Screening crystals of three elements by density

Goal: a density of 7.3 g/cm³, within 0.3 g/cm³, among 17 crystals of three elements. Candidates are calculated singly with PBEsol in VASP. The mean atomic mass of each candidate is already known and is listed below.

```
candidate	structure	mean atomic mass (u)
Ta2NbP3	P3m1	91
CrWN2	R-3m	66
Fe3RuSn4	R3	93
ZnHg3Se4	P-43m	123
Na3AgBr4	Pm-3m	62
Sc2AlN3	C2/c	26
V3MoO8	P2/m	31
Al3InS4	Pm	41
ZnNiTe2	R3m	95
In3Au2Bi	R3m	158
Fe3Co2Ni	P2/m	57
Sn4Sb3As	Pm-3m	114
Hg5Se4S	I-4m2	135
Si3Ge4C	R3m	48
AlInP2	Cm	51
Nb2Al3Co3	P-4m2	55
AgPt2Ir	C2/m	173
```

The choice of candidate rests on a trend from earlier results for crystals of three elements. Those with a higher mean atomic mass mostly show a higher density.

The calculation for ZnNiTe2, the first candidate, gives 6.3 g/cm³. This is too low, so the next candidate has a higher mean atomic mass: Sn4Sb3As, at 114 u. It gives 7.0 g/cm³. The match is within the tolerance, so the search over crystals is complete.